### Formation energy of crystals that contain silicon and selection of a candidate

Among 15 crystals that contain silicon, a crystal with a formation energy of -2.22 eV/atom ± 0.10 eV/atom is sought. Candidates are calculated one after another using GPAW 26.7.0 at the LDA level. Earlier calculations provide the volume per atom for every candidate, as shown below.

```
candidate,volume per atom (Å³)
Mo3Si5C8 (P3m1),11.0
ZrCo6Si2Ge4 (P-6m2),12.1
Si5Ge (C2/m),20.1
WSiGe2O8 (Cmm2),9.4
SiSe2 (P2_1/c),24.7
SiGeSnO6 (P2),17.0
ScTaSi2O8 (I-4m2),10.1
TiSiSe (P4/nmm),15.4
Nb4FeSi (P4/mcc),15.3
ZnSiAs2 (I-42d),20.7
HfSiO4 (Cmmm),10.0
Si2GeC (R3m),14.4
Hf2SiGeO8 (C2/m),10.3
Ti2Cr2SiC3 (P3m1),10.0
RuMoSi3Ge (P4mm),13.3
```

In earlier results for crystals that contain silicon, the volume per atom and the formation energy mostly rise together: a larger volume per atom goes with a higher formation energy. This trend is used in selecting the next candidate.

Starting with SiSe2, a value of -0.39 eV/atom was obtained.

To bring the value down, the search moved to a smaller volume per atom: SiGeSnO6, with 17.0 Å³, gave -2.08 eV/atom.

A straight line through the last two results put the target at a volume per atom of about 16.4 Å³. Of the remaining candidates, TiSiSe came nearest (15.4 Å³) and gave -0.98 eV/atom.

The result for TiSiSe moved away from the target, contrary to the rule of thumb, so the volume per atom is evidently not the only factor. The search continues. As the last result is too high, Mo3Si5C8, with a smaller volume per atom (11.0 Å³), was calculated next and gave 0.18 eV/atom.

Contrary to expectation, Mo3Si5C8 gave a result further from the target, so the volume per atom cannot serve as the sole guide. Further candidates are considered. Since the value was above the target, WSiGe2O8 was tried next, with a smaller volume per atom of 9.4 Å³. The result was -2.24 eV/atom.

The value falls within the tolerance, so the search was stopped at this crystal.